### Finding the pressure that gives a target mean nearest-neighbour distance for Zr3C2 (P6_3/mmc)

The aim is the pressure at which Zr3C2 (P6_3/mmc) has a mean nearest-neighbour distance of 2.2350 Å (tolerance 0.0010 Å). Runs were done with LDA in CP2K. Only 0, 2, 4 and 8 GPa can be run, and nothing in between.

First run, at 0 GPa: 2.2413 Å. Current result: too high. Pressure usually brings the atoms closer together, so the correction points one way, and 2 GPa is the next run. It gives 2.2355 Å. That is close enough to 2.2350 Å to be within the tolerance, so no further runs are needed.